Among 9 crystals that contain zirconium, one with a shear modulus of 42.94 GPa within 4.00 GPa is sought. Candidates are calculated one after the other with PET-MAD-S 1.6 using UPET. Values of the mean nearest-neighbour distance, obtained in earlier calculations, are available for all candidates and are given below.

| candidate | mean nearest-neighbour distance (Å) |
|---|---|
| ZrTa3Si2 (Pmc2_1) | 2.6042 |
| Zr3TiPt4Si4 (Pm) | 2.5446 |
| ZrHf3Nb4N8 (P-6m2) | 2.2271 |
| ZrTa3C2 (C2/m) | 2.2026 |
| ZrTaSi2 (R-3m) | 2.5887 |
| Zr4GeBi7 (Pm) | 3.0230 |
| ZrTi4N5 (I4/mmm) | 2.0982 |
| Zr3VRu3Si2 (P-62m) | 2.5988 |
| Zr4Hf4C3N5 (Cm) | 2.2765 |

In selecting candidates, use is made of the observation, based on earlier results for crystals that contain zirconium, that a larger mean nearest-neighbour distance is mostly associated with a lower shear modulus. The first candidate is ZrHf3Nb4N8, with a shear modulus of 179.69 GPa. The result is above the target, which points to a crystal with a larger mean nearest-neighbour distance. For ZrTa3Si2, with a mean nearest-neighbour distance of 2.6042 Å, the value obtained is 105.40 GPa. Drawing a straight line through the two most recent results, the target corresponds to a mean nearest-neighbour distance of roughly 2.9213 Å. Among the candidates left, Zr4GeBi7, with 3.0230 Å, lies closest, and its calculation gives 40.40 GPa. The deviation from the target lies within the tolerance. This crystal is accordingly the one sought, found after three runs.